### Static permittivity of BaPbF6 (R-3m) as a function of biaxial strain in the (0001) plane

The aim is to establish the biaxial strain in the (0001) plane for which the static permittivity of BaPbF6 (R-3m) lies within 0.2 of 12.3. To this end, runs at several settings were made with PBEsol in Quantum ESPRESSO. The available settings are restricted to -0.8, 0, +0.8 and +1.6 %, and no intermediate values can be computed.

At 0 %, the starting point, the result is 11.2. The value falls short of the target. One run alone does not indicate the direction of change, so a further run follows at +1.6 %, giving 13.0.

A linear estimate from the last two results places the target near +0.98 %. The run is therefore made at +0.8 %, the closest setting available, and yields 11.9. Although the target of 12.3 is enclosed by the results for +0.8 % and +1.6 %, two neighbouring settings, both miss the tolerance. The best available setting is therefore +0.8 %, with 11.9. By linear interpolation, the target would be reached at about +1.09 %.